For Co2Sn3Pb (Fmm2), the pressure is sought at which the change in volume per atom comes to -3.3 %, with a tolerance of 0.2 %. Each run is an r2SCAN+SOC calculation in the unnamed code. Calculations are available only at 2, 4, 6 and 8 GPa.

Beginning at 2 GPa, the calculation returns -1.8 %.

A value that is too high at the extreme setting of the range leaves only one direction open. The search continued with 4 GPa and obtained -3.4 %.

The value falls within the tolerance, which ends the search after two runs.

An interpolation between the calculated points puts exactly -3.3 % at about 3.88 GPa.